Search over biaxial strain in the (11-20) plane for a target effective electron mass in MgCO3 (R-3c)

This section determines the biaxial strain in the (11-20) plane required for MgCO3 (R-3c) to reach an effective electron mass of 1.129 mₑ within 0.006 mₑ. All runs were performed in VASP at the PBE level. Runs can be carried out at -1.5, 0, +1.5 and +3 % and at no other settings.

The search was started at 0 %, where a value of 1.169 mₑ was obtained.

Being above the target, this value calls for a second run to show which way to go. At −1.5 %, 1.222 mₑ was obtained.

Joining the last two results by a straight line puts the target at roughly +1.1 %. At +1.5 %, the nearest available setting, the result was 1.133 mₑ.

With this result inside the tolerance, the search was concluded after three runs.